Control of the lattice parameter c of KNaPbN2 (P-4m2) by the share of N replaced by P

For KNaPbN2 (P-4m2), we search for the share of N replaced by P that gives a lattice parameter c of 6.453 Å, within 0.070 Å, using PBE as implemented in CP2K. We compute this quantity only at 0, 25, 50 and 100 %.

At 25 %, the calculation yields 6.776 Å.

Being too high, this result needs a second run to indicate the direction. At 50 %, we obtain 7.394 Å.

Going to the other side, to 0 %, gives 6.469 Å, as the previous step moved the wrong way.

The result meets the tolerance, and no further runs are needed.

The following table collects every run in the order we carried it out.

| share replaced (%) | c (Å) |
|---|---|
| 25 | 6.776 |
| 50 | 7.394 |
| 0 | 6.469 |